**Target effective hole mass of La2Si2O7 (P2_1/m): scan over biaxial strain in the (001) plane**

The task was to find the biaxial strain in the (001) plane at which the effective hole mass of La2Si2O7 (P2_1/m) reached 1.971 mₑ, within 0.005 mₑ. This was answered with calculations using PBEsol in Quantum ESPRESSO. Calculations were possible only at 0, +0.5, +1 and +1.5 %, so the search was restricted to these settings.

The first run, at 0 %, gave 1.869 mₑ. The first result, obtained at the end of the available range, was too low. Only one direction was left to search, and +1 % was tried next. It gave 1.934 mₑ. The last two runs, joined by a straight line, pointed to about +1.57 %. The next run was therefore made at +1.5 %, the nearest available setting, and gave 1.971 mₑ. This result, 1.971 mₑ at +1.5 %, met the target, and the search was complete after three runs.